Finding the right biaxial strain in the (100) plane for a chosen volume per atom in WP2 (C2/m)

We look for the biaxial strain in the (100) plane that gives WP2 (C2/m) a volume per atom of 14.83 Å³, within 0.04 Å³. Each run is a PBEsol calculation in VASP. Runs were possible at a fixed set of settings only. These were -2, -1, 0, +1 and +2 %.

We start at 0 %. The result is 14.44 Å³.

The current value is too low. Here the physics helps, since stretching a crystal usually gives it more volume. The next setting is therefore +1 %. It gives 14.65 Å³.

Fitting a straight line to the last two runs gives about +1.9 %. So the next run is at +2 %. It gives 14.85 Å³.

This is close enough to the target of 14.83 Å³. The search stops after three runs.

All of these runs are collected in the table below. They appear in the order they were made.

| strain (%) | volume per atom (Å³) |
|---|---|
| 0 | 14.44 |
| 1 | 14.65 |
| 2 | 14.85 |